The goal is a Debye temperature of 580 K for HfN (rock salt), within 8 K, by adjusting the share of Hf replaced by Zr. The runs below were done with PBEsol in the unnamed plane-wave code. Only the following settings can be run: 0, 25, 50, 75 and 100 %.

The first calculation is at 0 % and yields 511 K. At an end of the range, the first value was too low. There is nothing further out to try, so the search steps inward to 25 %, where the value is 541 K.

Fitting a straight line to the last two runs gives roughly 58 %. Taking the nearest available setting, 50 %, the result is 578 K. This result is close enough to 580 K, and the search ends after three runs.